## Screening crystals that contain sulfur for a prescribed effective hole mass

Among 8 crystals that contain sulfur, we look for one with an effective hole mass of 0.262 mₑ within 0.030 mₑ. The effective hole mass is calculated for one candidate at a time with AM05 in VASP. The geometries used here come from an earlier relaxation with PBE.

Earlier calculations provide the minimum direct gap for every candidate. The following table collects these values.

```
candidate        minimum direct gap (eV)
Hf4SeS7 (R3m)                        0.5
Cd6SeS5 (P3m1)                       0.7
Si2GeS6 (C222)                       1.3
Hf3TiS8 (P-4m2)                      0.3
Mg6SeS5 (P3m1)                       2.7
Zn6SeS5 (P3m1)                       1.5
Pb3SeS2 (Imm2)                       0.5
ZrSn3S8 (R-3m)                       0.7
```

We rely on a trend found in earlier results for crystals that contain sulfur. A larger minimum direct gap there mostly comes with a larger effective hole mass. This trend informs which candidate to try. Starting with Cd6SeS5, the result is 0.356 mₑ. This result is too high, so the next candidate should have a smaller minimum direct gap. It is Hf4SeS7, with a minimum direct gap of 0.5 eV, and gives 0.483 mₑ. Against expectation, the result for Hf4SeS7 is further from the target. The minimum direct gap gives only a rough guide. Since the value is too high, Hf3TiS8 is taken next for its smaller minimum direct gap of 0.3 eV. The result is 0.277 mₑ. This crystal meets the target within the tolerance. The search is complete.